The question is which of 10 crystals that contain indium has a minimum direct gap of 0.52 eV, within 0.06 eV. We calculate the minimum direct gap one candidate at a time with PBE+D4 in CP2K. Here is the volume per atom of each candidate, taken from earlier calculations:

| candidate | structure | volume per atom (Å³) |
|---|---|---|
| InAlSb2 | I-42d | 32.01 |
| AlGa2InP4 | P-4m2 | 21.55 |
| InSe | R3m | 29.38 |
| In3AsP2 | Imm2 | 26.73 |
| GaInSeS | P3m1 | 25.12 |
| In2SiO5 | Pnma | 13.72 |
| In3AsP2 | I-4m2 | 26.74 |
| Al2GaInN4 | Pm | 11.93 |
| AlGa2In3N6 | P31m | 13.45 |
| Al5In2Sb5P2 | Cm | 27.80 |

Among crystals that contain indium, those with a larger volume per atom mostly have a smaller minimum direct gap, judging by earlier results. That shapes which candidate we try.

For the first candidate, In2SiO5, the minimum direct gap is 2.11 eV.

That is too high, so we move to a crystal with a larger volume per atom: InAlSb2, at 32.01 Å³. It gives 0.58 eV.

That matches the target of 0.52 eV, and the search ends with this crystal.